We look for the biaxial strain in the (110) plane that brings the mean nearest-neighbour distance of SiGe (zinc blende) to 2.384 Å, allowing a deviation of 0.003 Å. Each run uses MS2 in GPAW 26.7.0. Only the settings -1.6, -0.8, 0, +0.8 and +1.6 % are available for the runs, so the answer has to be one of these.

At 0 %, the first calculation gives 2.404 Å. The value so far is too high. Since stretching a crystal usually moves its atoms apart, the next setting to try is -1.6 %, which gives 2.376 Å.

A linear estimate based on the last two runs gives about -1.14 %. Running at the nearest setting, -0.8 %, yields 2.390 Å. Since -1.6 % and -0.8 % are neighbouring settings whose results enclose the target of 2.384 Å, and neither result falls within the tolerance, no available setting meets the target. We report -0.8 %, which comes closest with 2.390 Å. A straight line between the two results puts the target at about -1.14 %.

The runs described so far are summarised in the following table, in the order they were made.

```
strain (%)	mean nearest-neighbour distance (Å)
0	2.404
-1.6	2.376
-0.8	2.390
```